The task is to find the biaxial strain in the (0001) plane at which the minimum direct gap of ZrS2 (R-3m) reaches 1.41 eV, within 0.01 eV. This is determined by calculations with rVV10 in the unnamed code. Settings other than -1, -0.5, 0, +0.5 and +1 % cannot be run.

A first calculation at −0.5 % yields 1.44 eV. The value is too high, and the direction of change is not yet known, so a second run is made at +0.5 %, giving 1.37 eV. A straight line through the last two runs reaches the target at about −0.07 %. The nearest available setting is 0 %, which gives 1.41 eV. The result is within the tolerance, so no further runs are needed. Total: three runs.